Which of 13 crystals of space group Cm has a formation energy of -0.888 eV/atom, within 0.040 eV/atom? The formation energy is calculated with SevenNet-l3i5+D3(BJ) in SevenNet, one candidate at a time.

The mean atomic mass of each candidate is already known and is listed below.

```
candidate,mean atomic mass (u)
Zn8TeSeS6,58
BiSb3Te4SeS,120
AlGaIn2Sb4,102
Hf2SnSe4S2,95
SiGe2P3,44
GaIn5As6,91
Mg3Zn2CdTe6,90
WMo2Se2S4,74
BiSb3Te4Se2,124
Sc3AlIn2N6,40
ScAlO3,24
AlInS3,48
Bi2Sb2TeSe3S2,109
```

Among crystals of space group Cm, those with a higher mean atomic mass have mostly had a higher formation energy in earlier results, and the search uses this as a guide. For Mg3Zn2CdTe6, the first candidate, the formation energy comes out as -0.586 eV/atom. Too high. Moving to a lower mean atomic mass, the next candidate is WMo2Se2S4 (74 u), with a result of -0.880 eV/atom. The result agrees with the target of -0.888 eV/atom within the tolerance. The search ends with this crystal.